**Selection from crystals of space group R-3 on the basis of mean nearest-neighbour distance**

The task is to find which of 11 crystals of space group R-3 has a mean nearest-neighbour distance of 2.925 Å, to within 0.040 Å. The mean nearest-neighbour distance is calculated for one candidate at a time with PBE in VASP.

Known values of mean atomic mass for the candidates are as follows.

```
candidate  mean atomic mass (u)
InCuC2O6                     30
TlCuC2O6                     39
Li8TiO6                      13
Sn                          119
GaCuC2O6                     25
ScAlBr6                      69
La2MgTiO6                    45
La2BeSnO6                    50
LiCoPO4                      23
AlCuC2O6                     21
TiGeO3                       34
```

For crystals of space group R-3, previous results indicate that the mean nearest-neighbour distance is mostly larger where the mean atomic mass is higher. The choice of the next candidate follows this trend.

1. Li8TiO6 was calculated first and gives 1.940 Å.
2. The value falls short of the target. We therefore moved to La2BeSnO6, whose mean atomic mass is higher at 50 u, and obtained 2.033 Å.
3. This is below the target, so a crystal with a higher mean atomic mass was chosen next: Sn, whose mean atomic mass is 119 u. It gives 2.900 Å.

That matches the target of 2.925 Å, so this is the crystal being looked for.